Using AM05 in VASP, we calculate the Fermi velocity of 14 crystals that contain titanium one at a time until one comes to 2.936 ×10⁵ m/s, within 0.100 ×10⁵ m/s.

From earlier calculations, the candidates have these values of mean nearest-neighbour distance:

```
candidate   structure  mean nearest-neighbour distance (Å)
TiWCN             R3m                                2.113
TiInCN         P4/mmm                                2.209
TiTa           P4/mmm                                2.754
Ti3Mn      Cu3Au type                                2.779
TiTaNb2          P4mm                                2.819
TiAu        CsCl type                                2.783
TiAlCuIr        F-43m                                2.613
TiAs        rock salt                                2.559
HfTi3          P4/mmm                                2.882
TiPt        CsCl type                                2.715
TiAlNiRu         P4mm                                2.551
TiMo3            Cmmm                                2.686
TiAlNiCu        F-43m                                2.550
TiWC2            R-3m                                2.149
```

Earlier results for crystals that contain titanium show that those with a larger mean nearest-neighbour distance mostly have a lower Fermi velocity. This guides the choice of the next candidate.

The first candidate is TiTa, with a Fermi velocity of 3.548 ×10⁵ m/s. To bring the value down, we pick HfTi3, whose mean nearest-neighbour distance of 2.882 Å is larger. This yields 2.901 ×10⁵ m/s. Since the result lies within the tolerance, this is the crystal sought and no further candidates need checking.